The maximum zone-centre phonon frequency without LO shift of 10 crystals that contain chromium is to be calculated with CHGNet 0.3.0 in the chgnet package, one candidate at a time, until one meets 184 cm⁻¹ within 30 cm⁻¹.

The table below gives the mean nearest-neighbour distance of each candidate, taken from earlier calculations.

```
candidate	structure	mean nearest-neighbour distance (Å)
Cr2S3O3	Cmmm	2.01
CrSO6	P4/mmm	1.68
CrAgSe2	R3m	2.55
Mg2CrSeO8	Amm2	1.73
Cr4AlCuS8	F-43m	2.31
Cr3NiO6	R3	1.98
Na2CrFeF6	C2/m	2.14
Cr2Al	I4/mmm	2.47
Mg2CrSO8	Amm2	1.65
La2CrSnO6	P4/mmm	2.16
```

Among crystals that contain chromium, a larger mean nearest-neighbour distance has mostly gone with a lower maximum zone-centre phonon frequency without LO shift in earlier results, which helped direct the search. The search starts with La2CrSnO6, for which the maximum zone-centre phonon frequency without LO shift is 663 cm⁻¹. The value exceeds the target, so the next candidate has a larger mean nearest-neighbour distance. This is CrAgSe2, with 2.55 Å, and it gives 201 cm⁻¹. This crystal therefore meets the target of 184 cm⁻¹, which completes the search after two runs.